**A worked example: the quasiparticle mass enhancement of CrRh3 (Cu3Au type) as a function of the biaxial strain in the (001) plane**

Suppose we need the quasiparticle mass enhancement of CrRh3 (Cu3Au type) to be 2.47, to within 0.02. At which biaxial strain in the (001) plane does that happen? Calculations with PBEsol+DMFT in w2dynamics can tell us. For the geometry, the structures were taken as relaxed earlier with PBEsol. The calculations assume a paramagnet at 600 K. Keep in mind that runs can only be done at the following settings: -2, -1, 0, +1 and +2 %.

Our first try is at 0 %, and it gives 2.42.

This value is below the target, and one point alone does not show the direction to move. A second run at +1 % gives 2.47.

We are now within the tolerance, which ends the search after two runs.